Finding a suitable band gap among crystals that contain sulfur

Using G0W0@LDA in ABINIT, we calculate the band gap of 13 crystals that contain sulfur one at a time until one reaches 0.6 eV, within 0.1 eV. Structural relaxation had been carried out beforehand with PBE+D3(BJ), and these structures were used without change.

The table below lists the mean atomic mass of each candidate, which is already known.

```json
[
  {"candidate": "InS (C2/m)", "mean atomic mass (u)": 73.4},
  {"candidate": "SiS2 (Ibam)", "mean atomic mass (u)": 30.7},
  {"candidate": "MoTeS (P-3m1)", "mean atomic mass (u)": 85.2},
  {"candidate": "PtSnS4 (P3m1)", "mean atomic mass (u)": 73.7},
  {"candidate": "MoS2 (R3m)", "mean atomic mass (u)": 53.4},
  {"candidate": "ZrPtS4 (P3m1)", "mean atomic mass (u)": 69.1},
  {"candidate": "SnS2 (I-42d)", "mean atomic mass (u)": 60.9},
  {"candidate": "WMoTe2S2 (P3m1)", "mean atomic mass (u)": 99.9},
  {"candidate": "HfSnSe3S (P3m1)", "mean atomic mass (u)": 94.4},
  {"candidate": "ZrSnS4 (P-3m1)", "mean atomic mass (u)": 56.4},
  {"candidate": "ZrSeS (P3m1)", "mean atomic mass (u)": 67.4},
  {"candidate": "ZrHfS4 (P-3m1)", "mean atomic mass (u)": 66.3},
  {"candidate": "ZrSnSeS3 (P3m1)", "mean atomic mass (u)": 64.2}
]
```

Earlier results give a useful pointer here: among crystals that contain sulfur, those with a higher mean atomic mass tend, in most cases, to have a smaller band gap.

1. The search starts with PtSnS4, whose band gap is found to be 1.2 eV.
2. As the value is too high, the next candidate should have a higher mean atomic mass. For MoTeS, with 85.2 u, the calculation gives 0.6 eV.

This crystal is therefore the one being looked for, and the search stops.